For Ag (fcc), the question is what pressure gives a bulk modulus of 153.52 GPa, within 2.00 GPa. Runs at different settings were calculated in Quantum ESPRESSO 7.5 with PBEsol. Only a fixed set of settings is available for the runs, namely 0, 3, 6 and 9 GPa.

A first run is made at 0 GPa, and it gives 120.52 GPa. Since the first result was too low and it came from the setting at the very end of the range, the search had to move in the only direction left. This led to 6 GPa, which gave 154.08 GPa. This is within the tolerance of the target, so the search ends here. Interpolation between the runs gives about 5.90 GPa as the setting for exactly 153.52 GPa.